The aim is to find the strain along [0001] under uniaxial stress that brings the volume per atom of Mg3AlGaO6 (R3m) to 11.30 Å³ within 0.01 Å³. We calculate this with MACE-MPA-0 in MACE 0.3.16. We compute this quantity only at 0, +0.5, +1 and +1.5 %.

We start at 0 % and obtain 11.27 Å³. With the current value too low, we turn to +1 %, because stretching a crystal usually gives it more volume. This run yields 11.33 Å³. From a linear estimate, the target lies at about +0.50 %. The nearest setting we can use is +0.5 %, and it yields 11.30 Å³. The result meets the tolerance, and no further runs are needed.